We look for a crystal with a minimum direct gap of 4.4 eV, give or take 0.2 eV, among 10 crystals that contain silicon. The calculations use WC in ABINIT and are done for one candidate at a time. Before these calculations, the structures were relaxed with a different method, r2SCAN.

We already know the mean atomic mass of all candidates:

```
candidate	structure	mean atomic mass (u)
SiO2	P2_1	20.03
ZnCdSi2O6	R3	33.00
MgSiP2O8	Amm2	20.19
BeCu2SiSeS3	Cm	42.42
SiC	zinc blende	20.05
Si7Ge	P-43m	33.65
SiGeO4	Cmmm	27.45
ZnCu2SiSeS3	Cm	49.46
SiC	R3m	20.05
SiO2	P6_222	20.03
```

Among crystals that contain silicon, a higher mean atomic mass mostly goes with a smaller minimum direct gap, according to earlier results. This helps us choose the next candidate.

1. Our first choice is SiGeO4, which gives 3.1 eV.
2. Since the value is too low, we look for a lower mean atomic mass. MgSiP2O8, at 20.19 u, gives 3.7 eV.
3. We are below the target, so we move to SiO2 (P6_222), with a lower mean atomic mass of 20.03 u. Its result is 6.0 eV.
4. This is too high, so we turn to a crystal with a higher mean atomic mass: SiC (zinc blende), with 20.05 u. It gives 4.5 eV.

This crystal meets the requirement, and we stop here after four runs.